Which biaxial strain in the (0001) plane gives BaSrTi2O6 (R3m) an in-plane stress of -4.0 GPa, within 0.7 GPa? We address this with PET-OMAD-S calculations in UPET 0.3.1. Calculations are available only at -2, -1, +1 and +2 %.

We start at +1 %. This gives 3.1 GPa.

The result to date is too high. The next step follows from the fact that more stretching needs more tensile stress. Setting -2 % gives -7.4 GPa.

A linear estimate from the last two runs points to about -1.0 %. We run the closest available setting, -1 %. This yields -3.6 GPa.

This is within the tolerance, so no further run is needed.